## Search over pressure for a set change in volume per atom of ZnS (zinc blende)

The change in volume per atom of ZnS (zinc blende) should come to -3.288 % (tolerance 0.400 %). The pressure is varied, and each setting is calculated with PBE in VASP 6.6.1. We can set up runs at 2.5, 5, 7.5 and 10 GPa and at no other setting.

The first setting tried is 7.5 GPa, which gives -8.434 %. With the value below target, the next run goes to 10 GPa to see the trend. It gives -10.565 %.

A straight line through the last two runs reaches the target at about 1.5 GPa. The nearest available setting is 2.5 GPa, which gives -3.251 %. Target reached, and the search ends after three runs.